## ZrTiSn2S8 (C2/m): density as a function of biaxial strain in the (001) plane

The question addressed was at what biaxial strain in the (001) plane the density of ZrTiSn2S8 (C2/m) would be 3.90 g/cm³, with a tolerance of 0.01 g/cm³. It was answered by a series of r2SCAN calculations in VASP 6.6.1. Runs were possible only at the following settings: -3.6, -2.4, -1.2 and 0 %.

Starting at 0 %, the calculation gave a value of 3.82 g/cm³. The current value was too low, and because stretching a crystal usually lowers its density, the search turned to the side this implied. At −2.4 % the result was 3.97 g/cm³. A straight line through the last two results reached the target at about −1.3 %. The nearest available setting was −1.2 %, which gave 3.89 g/cm³. As this was within the tolerance, the search stopped at that point.

The following table records every run in the sequence in which it was carried out.

```
strain (%),density (g/cm³)
0,3.82
-2.4,3.97
-1.2,3.89
```